### Finding the pressure that gives LaInPd2 (P6_3/mmc) a desired density

To find out which pressure gives LaInPd2 (P6_3/mmc) a density of 9.4 g/cm³, within 0.1 g/cm³, we carry out a series of r2SCAN calculations in VASP 6.6.1. Calculations are available only at the following settings: 0, 2, 4 and 8 GPa.

The first run, at 0 GPa, gives 8.8 g/cm³. With the result too low, we can rely on a simple physical fact: pressure raises the density. The setting that this suggests next is 2 GPa, and it gives 8.9 g/cm³. The last step went the right way but not far enough, so we go on to 4 GPa, which gives 9.1 g/cm³. From a linear estimate based on the last two runs, the target should be reached near 7.0 GPa. The closest setting we can use is 8 GPa, and it yields 9.4 g/cm³. That is close enough to the target of 9.4 g/cm³, and the search stops.